# Young's modulus as a selection criterion for crystals that contain sulfur

Among 13 crystals that contain sulfur, one is sought whose Young's modulus lies within 3.00 GPa of 123.06 GPa. The Young's modulus is obtained candidate by candidate from MACE-MPA-0 calculations in MACE 0.3.16.

The following table gives, for each candidate, the volume per atom as found in earlier calculations.

```
candidate    structure  volume per atom (Å³)
Al2CdSO3          R-3m                 12.51
LaGd3S6           P3m1                 24.94
HfWS8             P422                 19.57
Mg2CdHgTe3S       Pmm2                 33.14
Cu3SbS4          P-43m                 19.94
LuTiSO2         P4/mmm                 14.32
AlPS4              I-4                 23.41
CaRhSO2         P4/mmm                 15.72
Mg4TeSe2S        I-42m                 27.71
La8Se7SO4           P1                 24.40
HfTiS4            Cmmm                 21.10
TlCuS2           P-4m2                 22.93
Zn2HgSe2S         Imm2                 24.72
```

In earlier results for crystals that contain sulfur, those with a larger volume per atom have mostly shown a lower Young's modulus. The search makes use of this. The first candidate is Mg4TeSe2S, with a Young's modulus of 46.21 GPa. The result falls short of the target. The next candidate is therefore Al2CdSO3, whose volume per atom is smaller at 12.51 Å³, and it yields 121.82 GPa. This crystal meets the target within the tolerance and is the one sought, found after two runs.